# In2CdSe4 (P-42m): finding the biaxial strain in the (001) plane that gives a chosen volume per atom

I looked for the biaxial strain in the (001) plane at which In2CdSe4 (P-42m) has a volume per atom of 29.60 Å³, allowing 0.02 Å³ either way, and used r2SCAN in VASP for every run. Runs can be done at -0.5, 0, +0.5 and +1 % and at no other setting.

I began with a run at -0.5 % and got 29.21 Å³. The current value is too low. Stretching a crystal usually gives it more volume, so I chose +0.5 % as the next setting. It gave 29.47 Å³. Following a straight line through the last two runs leads to about +1.00 %. The nearest available setting, +1 %, gave 29.59 Å³. Since this lies within the tolerance, no further runs were needed. The search took three runs in total.